Calculations with PBE+D3 in CP2K were used to establish the pressure at which Te3O4 (Pmmm) attained a mean nearest-neighbour distance of 2.129 Å, with a tolerance of 0.002 Å. The grid of settings comprised 0, 2, 4, 6 and 8 GPa only.

The first run, at 2 GPa, gave 2.119 Å. The run so far had given a value that was too low. The next setting, 0 GPa, was taken on the side indicated because pressure usually brings the atoms closer together. It yielded 2.129 Å. The result met the target of 2.129 Å within the tolerance, so no further runs were made.